# Tuning the minimum direct gap of ZrO2 (I4_1/amd) by strain along [001] under uniaxial stress

For ZrO2 (I4_1/amd), the strain along [001] under uniaxial stress is varied until the minimum direct gap is 7.276 eV within 0.007 eV. All runs use GLLB-SC in GPAW. Geometries come from a prior relaxation with PBEsol. No settings other than -2.25, -1.5, -0.75 and 0 % are available for runs.

At 0 % the result is 7.296 eV. Because the first run, at the end of the range, already came out too high, the search moves to the remaining side and continues with −1.5 %: 7.229 eV. A straight line through the last two runs reaches the target at about −0.45 %. The nearest available setting, −0.75 %, gives 7.263 eV. The search ends without a match. The results for −0.75 % and 0 %, which are neighbours, bracket 7.276 eV, yet both fall outside the tolerance. The closest is −0.75 % at 7.263 eV, and linear interpolation puts the target near −0.45 %.